Here we have 14 crystals that contain phosphorus, and we want the one whose effective hole mass is 0.172 mₑ, give or take 0.020 mₑ. The effective hole mass of each candidate gets calculated with PBE in the unnamed plane-wave code, one after the other.

We can write down the band gap for each candidate, since earlier calculations already give it:

```
candidate	band gap (eV)
AlBSbP (P3m1)	0.69
AsPO4 (Cmcm)	1.42
B3P2N (Cmc2_1)	1.70
MgZnSi2P4 (P2_1)	1.49
AlGa2In2As2P3 (Cm)	0.66
BP (zinc blende)	1.25
Al2AsP (P-4m2)	1.49
Al7Ga2InP10 (Pm)	1.49
Ga6AsP5 (Cm)	0.67
Al3In3Sb2As3P (P31m)	0.34
BeSnP2 (I-42d)	0.91
GaInAsP (I2_12_12_1)	0.30
AlGa5P6 (R3)	1.40
GaIn2P3 (Cm)	0.66
```

So for crystals that contain phosphorus, earlier results say the band gap and the effective hole mass mostly rise together. A larger band gap tends to mean a larger effective hole mass, and we pick on that basis.

1. Our first calculation is for MgZnSi2P4, which comes to 0.393 mₑ.
2. The value is too high. A crystal with a smaller band gap is taken next, BeSnP2 (0.91 eV), and gives 0.232 mₑ.
3. If the change between the last two results were linear, the target would sit at a band gap of about 0.69 eV. Among those left, AlBSbP is closest at 0.69 eV. It gives 0.265 mₑ.
4. Here the rule of thumb fails, since AlBSbP ends up further from the target, so something besides the band gap plays a part. Since the value lies above the target, we choose Al3In3Sb2As3P, a crystal with a smaller band gap (0.34 eV). It returns 0.104 mₑ.
5. Below the target. Next is AlGa2In2As2P3, whose band gap is larger at 0.66 eV, giving 0.138 mₑ.
6. This undershoots. The search turns to Ga6AsP5, whose band gap is larger at 0.67 eV. The result is 0.182 mₑ.

So the search is over, since this crystal is the one being looked for.